### Maximum atomic spin moment of Ba2MnMoO6 (Fm-3m) as a function of biaxial strain in the (001) plane

Target: maximum atomic spin moment of Ba2MnMoO6 (Fm-3m) at 3.65 μB ± 0.02 μB. Variable: biaxial strain in the (001) plane. Method RPBE, program SIESTA 5.4.2. Structures relaxed beforehand with PBEsol. Runs are available only at 0, +1.5, +3 and +4.5 %.

At +4.5 %: 4.01 μB. Result of the first run is above the target. That run already sat at the limit of the range, so the search can only move one way. +1.5 % gives 3.73 μB. Estimate by straight line: +0.6 %. Next run at 0 %: 3.65 μB. That meets the tolerance. No further runs needed.